# A target density among crystals that contain zinc

Which of 12 crystals that contain zinc has a density of 7.70 g/cm³, within 0.10 g/cm³, is determined by calculating the density for one candidate at a time with MACE-MPA-0 in MACE 0.3.16.

Known values of mean atomic mass for all candidates are given in the following table.

```
candidate,structure,mean atomic mass (u)
ZnTl2SnS4,C2/m,90.1
MnZn,CsCl type,60.2
Zn6TeS5,P3m1,56.7
ZnPb4Te5,C2/m,153.2
Mg2ZnO3,P-3m1,27.0
Mg5Zn2O7,C2/m,26.0
TiZn2,P6_3/mmc,59.5
MgZn4CdO6,Cmmm,41.2
ZnSnSbP,Pmm2,84.2
ZnHg3S4,P-43m,99.4
Zn3Sb2O8,P2_1/c,43.7
Zr6ZnSb2,P-62m,95.1
```

For crystals that contain zinc, earlier results indicate that the density is mostly higher where the mean atomic mass is higher. Candidates are chosen accordingly.

The first candidate is ZnSnSbP, with a calculated density of 5.08 g/cm³. With the result too low, ZnPb4Te5 is calculated next, as its mean atomic mass of 153.2 u is higher. The value obtained is 7.68 g/cm³. This crystal is therefore the one sought, and the search ends after two runs.